The question is which biaxial strain in its plane brings the film height of GeSnPbTe4 (single layer) to 11.34 Å, within 0.02 Å. Calculations with PET-OMat-S in UPET 0.3.1 answer it. Runs are possible only at -0.8, 0, +0.8 and +1.6 %.

Run one is at -0.8 %. It gives 11.47 Å. The first setting lay at the edge of the range. The resulting value was too high. The search could only continue in one direction. It continued with 0 %. The value there is 11.33 Å. This is close enough to 11.34 Å. The search is complete. By interpolation, the setting for exactly 11.34 Å is about -0.057 %.